Here is a search problem. For Pb4Te3Se (R-3m), at which strain along [11-20] under uniaxial stress does the transverse strain come to −0.5 % within 0.1 %? The runs use PET-MAD-S 1.6 in UPET 0.3.1. For this exercise, a calculation can be done at -3, -1.5, +1.5 and +3 %, but not in between or beyond these values.

We start at −3 %. The result is 1.0 %. The value so far is too high. Since a crystal that is stretched in one direction usually shrinks across it, the next setting should be +1.5 %. It gives −0.5 %. This is within the tolerance, so the search ends here.